Pressure needed for a given lattice parameter b of NiCu5Sn2 (Amm2)

The question is at which pressure the lattice parameter b of NiCu5Sn2 (Amm2) reaches 5.394 Å, within 0.007 Å. Calculations with PET-OMat-S in UPET 0.3.1 answer it. Runs are available only at 0, 2.5, 5, 7.5 and 10 GPa.

At 10 GPa, the first run gives 5.326 Å.

The last result was too low. The next setting was chosen on the side indicated by a known effect. That effect is that pressure usually shortens the lattice parameters. With 7.5 GPa, the value is 5.359 Å.

The last two runs, joined by a straight line, point to about 4.8 GPa. The next run is at 5 GPa, the nearest setting. It gives 5.393 Å.

This value lies close enough to the target of 5.394 Å. The search is complete.